Which of the crystals that contain aluminium has the desired band gap

The target is a band gap of 1.671 eV, with a tolerance of 0.100 eV, and the candidates are 10 crystals that contain aluminium. Their band gap is calculated one by one with PBE in VASP. The following table collects the mean nearest-neighbour distance of every candidate, taken from earlier calculations.

```
candidate,structure,mean nearest-neighbour distance (Å)
Nb3Al2GaN8,Pm,1.91
Al2Ga3InAs4N2,Cm,2.17
AlIn4As3N2,R3m,2.36
Al3BAs4,P-4m2,2.37
ScAl2GaO6,Cm,1.89
Al6As5P,P31m,2.44
TiAlNi6,P4/mmm,2.52
ZnAl3Ga4,Cm,2.52
Sc3AlGa2B2N8,C2,1.77
Al4SiO8,C2/m,1.78
```

The choice was guided by a trend seen in earlier results for crystals that contain aluminium, namely that a larger mean nearest-neighbour distance mostly comes with a smaller band gap. The first candidate is ZnAl3Ga4, and its band gap comes out as 0.000 eV. With the result too low, Al2Ga3InAs4N2 is chosen next for its smaller mean nearest-neighbour distance of 2.17 Å. It gives 0.000 eV. The value falls short of the target, and the search therefore moves to a smaller mean nearest-neighbour distance. For ScAl2GaO6, with a mean nearest-neighbour distance of 1.89 Å, the result is 3.436 eV. Since the result lies above the target, the next candidate should have a larger mean nearest-neighbour distance. This is Nb3Al2GaN8, with 1.91 Å, and its calculation gives 1.733 eV. The result agrees with the target of 1.671 eV within the tolerance, and the search among the crystals ends here.